**Searching over pressure for a target density in Rh (fcc)**

I looked for the pressure at which Rh (fcc) has a density of 12.995 g/cm³, allowing 0.020 g/cm³ either way, and used PBEsol in Quantum ESPRESSO 7.5 for every run. The settings are limited to 0, 3, 6 and 9 GPa, so any run has to use one of them.

I started at 0 GPa, which gave 12.621 g/cm³. At this point the result was too low. It is known that pressure raises the density, and that told me which side to search on. The next setting was 3 GPa, with a result of 12.746 g/cm³. A linear estimate from the last two runs points to about 9.0 GPa. I used 9 GPa, the closest available setting, and it gave 12.983 g/cm³. Since this lies within the tolerance, no further runs were needed. The search took three runs in total.